The question is at which biaxial strain in the (001) plane the phonon-limited resistivity at 300 K of Ir (fcc) comes to 5.7 μΩ cm, within 0.1 μΩ cm. It is settled by PBEsol calculations run in the unnamed plane-wave code. The settings open to us are limited to -1.5, 0, +1.5 and +3 %.

Run one is at 0 % and gives 4.3 μΩ cm. Too low, with no direction known from one run. Second run at +3 %: 5.7 μΩ cm. This is within the tolerance, so the search ends.